One candidate at a time, PBE calculations in VASP 6.6.1 give the formation energy of 11 crystals of space group Pm, until one reaches -0.198 eV/atom within 0.040 eV/atom.

The table lists the mean nearest-neighbour distance of every candidate, taken from earlier calculations.

| candidate | mean nearest-neighbour distance (Å) |
|---|---|
| Ni3PdSi4 | 2.3216 |
| HfNb2WSi4 | 2.5476 |
| MnZn2CdO4 | 2.0353 |
| Hf2TaNiSi4 | 2.4721 |
| Zr4CoNi3Si4 | 2.4776 |
| Ta3VO10 | 1.8867 |
| Al2GaInP2N2 | 2.1045 |
| BaZrAl4SiGe3 | 2.6147 |
| Co2NiPdSi3Ge | 2.3153 |
| Si3Pb3Sb8 | 2.7561 |
| ZnCdSeS | 2.4574 |

Previous work on crystals of space group Pm shows that their mean nearest-neighbour distances and formation energies mostly increase together, which guides the selection. First comes Al2GaInP2N2, whose formation energy is -0.375 eV/atom. To raise the result, we choose Ni3PdSi4, whose mean nearest-neighbour distance of 2.3216 Å is larger. The calculation gives -0.492 eV/atom. For Ni3PdSi4 the value went the wrong way, although the rule of thumb suggested otherwise. The mean nearest-neighbour distance alone does not decide the outcome. To raise the result, we choose ZnCdSeS, whose mean nearest-neighbour distance of 2.4574 Å is larger. The calculation gives -0.666 eV/atom. Against the rule of thumb, ZnCdSeS lies further from the target. Other factors than the mean nearest-neighbour distance play a part, and we go on. To raise the result, we choose BaZrAl4SiGe3, whose mean nearest-neighbour distance of 2.6147 Å is larger. The calculation gives -0.222 eV/atom. That settles the search: this crystal is the one wanted.